Among 11 crystals that contain indium, we looked for one with a minimum direct gap of 1.6 eV, within 0.1 eV. The minimum direct gap was calculated with r2SCAN in VASP, candidate by candidate. Earlier work had computed the formation energy for all candidates. The values follow.

```
candidate   structure  formation energy (eV/atom)
MgAlInO4         Imma                      -2.669
In4Br7           R-3m                      -1.006
Y2GaInN4           Pm                      -0.990
Al2GaInP4          Pm                      -0.578
Al2GaInN4       P-42m                      -0.974
AlGa2In2P5        R3m                      -0.467
AlIn4Sb3P2       Imm2                      -0.270
Zn2GaIn3O8       R-3m                      -1.822
Y2ScInN4        I-4m2                      -1.502
In2Cu2TeS3         C2                      -0.551
ScInAu2S4      P222_1                      -0.795
```

Earlier results for crystals that contain indium showed a pattern. Those with a higher formation energy mostly had a smaller minimum direct gap. This guided the choice.

First came AlGa2In2P5. Its minimum direct gap was 1.2 eV. This was too low. We picked ScInAu2S4, with a lower formation energy of -0.795 eV/atom. The result was 1.6 eV. With 1.6 eV, ScInAu2S4 was close enough to 1.6 eV. The search used two runs.